## Finding the strain along [010] under uniaxial stress that sets the uniaxial stress of LiYAgP2 (Pmmm)

For LiYAgP2 (Pmmm), we search for the strain along [010] under uniaxial stress that gives a uniaxial stress of 2.60 GPa within 0.30 GPa. The runs use PBEsol in GPAW 26.7.0. Calculations are available only at -2, -1, +1 and +2 %.

We start at -1 %. This gives -1.32 GPa. So far the value is too low. The next setting is +1 %, chosen because more stretching needs more tensile stress. It gives 1.34 GPa.

Drawing a straight line through the last two results points to about +1.9 %. At the nearest setting, +2 %, the result is 2.66 GPa. The result lies within the tolerance. The search ends after three runs.